Among 10 films with (110) faces, the aim is a work function of 2.5 eV within 0.1 eV. Candidates are calculated one after another with PBEsol in VASP 6.6.1. Earlier calculations give the following values of mean nearest-neighbour distance for the candidates.

| candidate | crystal structure | film | mean nearest-neighbour distance (Å) |
|---|---|---|---|
| InFeCo2(110) | Heusler | 8.3 Å | 2.424 |
| NaBi(110) | P4/mmm | 4.8 Å | 3.198 |
| Sr(110) | bcc | 13.2 Å | 3.969 |
| CsRbPt3S4(110) | Fmm2 | 8.3 Å | 2.542 |
| NiPtSiGe(110) | Pmm2 | 4.7 Å | 2.335 |
| CaB6(110) | Pm-3m | 11.7 Å | 1.845 |
| Ni2SiGe(110) | Pmm2 | 9.0 Å | 2.321 |
| CdPtPb(110) | half-Heusler | 9.2 Å | 2.758 |
| WMo2(110) | – | 9 Å, Mo at the surface | 2.649 |
| DyPtBi(110) | half-Heusler | 4.7 Å | 2.709 |

In earlier results for films with (110) faces, those with a larger mean nearest-neighbour distance were mostly the ones with a smaller work function. This is used to pick the next candidate.

Starting with CdPtPb(110), the calculation gives 4.3 eV. The next candidate, Sr(110), has a larger mean nearest-neighbour distance (3.969 Å), as the last result was too high. It gives 2.5 eV. With this crystal found, the search is complete after two runs.